Among 12 crystals that contain sulfur, we seek one with a reflectance at 589 nm of 21.85 % ± 0.50 %, computing candidates in turn with r2SCAN using VASP 6.6.1.

Each candidate's band gap, taken from earlier calculations, is listed in the table.

\begin{tabular}{lrr}
\hline
candidate & structure & band gap (eV) \\
\hline
HgS & P6\_3/mmc & 0.0 \\
Cu2GeS3 & Imm2 & 0.0 \\
TiS2 & Fd-3m & 0.0 \\
Cu2HgGeTeS3 & Cm & 0.2 \\
Cu2HgGeTe3S & Cm & 0.0 \\
ZnCu2GeS4 & I-4 & 1.0 \\
CdS & rock salt & 0.7 \\
CuBSeS & I2\_12\_12\_1 & 1.8 \\
Ca2Ag3AuSi2S8 & P2 & 1.5 \\
BeS & P4\_2/mnm & 3.8 \\
AlGaTeSeS & Cc & 2.3 \\
AlCuS2 & I-42d & 2.3 \\
\hline
\end{tabular}

Earlier results show that crystals that contain sulfur with a larger band gap mostly have a lower reflectance at 589 nm. The selection follows this trend. For CdS, the first candidate, the reflectance at 589 nm is 26.18 %. To lower the result, the next candidate has a larger band gap: Ca2Ag3AuSi2S8 at 1.5 eV, yielding 21.54 %. This crystal fulfils the requirement, and the search is complete after two runs.